This record follows a search through 11 crystals that contain oxygen for a minimum direct gap of 1.181 eV, within 0.200 eV. Each candidate is calculated in turn with PBE+D4, using CP2K.

We already have the formation energy of every candidate from earlier calculations. These values are:

```
candidate  structure  formation energy (eV/atom)
BaInIO2         Cmcm                       −1.94
SrO        NiAs type                       −2.72
Li2AlGaO4         Pc                       −2.43
AgPH2O2         C2/m                       −0.74
SiO2          rutile                       −2.68
Bi2SeO2       I4/mmm                       −1.06
CaSO4          F-43m                       −2.04
BiSbO4        P2_1/c                       −1.07
LiAuO2          C2/c                       −0.88
Al2SiO5         Pnma                       −2.95
HgO           P3_221                       −0.33
```

We rely on a trend seen in earlier results for crystals that contain oxygen. Those with a higher formation energy mostly have a smaller minimum direct gap.

The search begins with BaInIO2, and the result is 2.217 eV. Since the result exceeds the target, the next choice is BiSbO4, whose formation energy of −1.07 eV/atom is higher. It yields 1.260 eV. So this is the crystal that was looked for, and no further candidates need to be checked.